**Screening crystals of space group Pm by maximum zone-centre phonon frequency without LO shift: a guide for beginners**

In this example we have 11 crystals of space group Pm and want to find one whose maximum zone-centre phonon frequency without LO shift is 923.83 cm⁻¹, within 20.00 cm⁻¹. The maximum zone-centre phonon frequency without LO shift is calculated for one candidate at a time, using r2SCAN in the unnamed code.

The volume per atom of each candidate is already known from earlier calculations, and the table below lists it.

```
candidate,volume per atom (Å³)
Zn4Te3Se,27.1
Zn3CdSO3,14.9
In4SbAsP2,28.7
ScAl2GaN4,11.6
Al3Ga2InP6,21.3
Al4SbAsP2,23.2
Ga4SbAsP2,22.9
Si7SnC8,11.0
AlInSbAs,28.7
Si7GeC8,10.5
Ba4ClF7,20.6
```

A helpful pattern comes from earlier results for crystals of space group Pm: when the volume per atom is larger, the maximum zone-centre phonon frequency without LO shift is mostly lower. We use this to decide where to look. Our first choice is Al3Ga2InP6. Its maximum zone-centre phonon frequency without LO shift turns out to be 445.27 cm⁻¹. That falls short of the target, so we move to a smaller volume per atom and calculate Si7GeC8 (10.5 Å³). The result is 915.20 cm⁻¹. With this result we have found the crystal we were after, and no further calculations are needed. In total, the search for 923.83 cm⁻¹ took two runs.